# Which of the crystals of space group Cm has the wanted formation energy

Here 11 crystals of space group Cm are searched for a formation energy of -0.4878 eV/atom, within 0.0400 eV/atom. PET-OMat-S+D3(BJ) runs in UPET take them one after another.

For each candidate, earlier calculations have already given the volume per atom:

| candidate | volume per atom (Å³) |
|---|---|
| SbPN2Cl4 | 24.728 |
| Sb2Te2Se | 30.038 |
| Hf2Sn2Se5S3 | 24.111 |
| GaIn3Se3S | 27.290 |
| Al5Ga3Sb2As6 | 24.262 |
| Bi4TeSeS4 | 27.445 |
| Sc2Al2GaInN6 | 12.638 |
| AsPTeSe2 | 23.518 |
| Hf2SnSe3S3 | 23.487 |
| GaIn5Te3Se3 | 31.447 |
| BiSb3Te3S3 | 28.032 |

The choice rests on earlier results for crystals of space group Cm. There, the formation energy is mostly higher where the volume per atom is larger.

A first run on GaIn5Te3Se3 returns a formation energy of -0.3816 eV/atom.

The last result is above the target, so the search moves to a smaller volume per atom. Sb2Te2Se, with 30.038 Å³, gives -0.1743 eV/atom.

The rule of thumb fails for Sb2Te2Se, whose result drifted from the target. More than volume per atom is at work. To bring the value down, the next candidate has a smaller volume per atom: GaIn3Se3S (27.290 Å³). It returns -0.5149 eV/atom.

The search ends with GaIn3Se3S, at -0.5149 eV/atom, after three runs.